### ZnGeP2 (I-42d): volume per atom against strain along [001] under uniaxial stress

The strain along [001] under uniaxial stress is sought at which ZnGeP2 (I-42d) has a volume per atom of 20.95 Å³, with a tolerance of 0.01 Å³. Calculations with optB88-vdW in CP2K decide the question. Runs can be performed at 0, +0.5, +1 and +1.5 %, and at no other setting.

A first calculation at +0.5 % returns 20.86 Å³. Present result: too low. Relevant relation: stretching a crystal usually gives it more volume. Next setting: +1.5 %. Result at +1.5 %: 20.95 Å³. The result lies within the tolerance, so the search ends here.